The task for Hf2NbN3 (I4/mmm) is to find the strain along [001] under uniaxial stress that brings its density to 11.990 g/cm³, within 0.020 g/cm³, using MACE-MPA-0 calculations in MACE 0.3.16. We can run at -2.4, -1.2, 0, +1.2 and +2.4 %, with nothing in between.

First run at 0 %: 11.836 g/cm³. Result too low at this point. It is known that stretching a crystal usually lowers its density. Following that, -1.2 % was tried and gave 11.911 g/cm³.

A straight line through the last two runs reaches the target near -2.5 %. The nearest available setting is -2.4 %, which gives 11.983 g/cm³. That is within tolerance, so the search stops here.